Question: which biaxial strain in the (0001) plane gives Ti8C5 (R-3m) a volume per atom of 12.3 Å³, within 0.1 Å³? It is answered by runs with PBEsol in VASP 6.6.1. Runs can be done only at -1.5, 0, +1.5 and +3 %.

To begin, 0 % is tried, giving 12.1 Å³. The value so far is too low. Since stretching a crystal usually gives it more volume, the next setting is +1.5 %, which gives 12.3 Å³. This is within the tolerance, so the search ends here.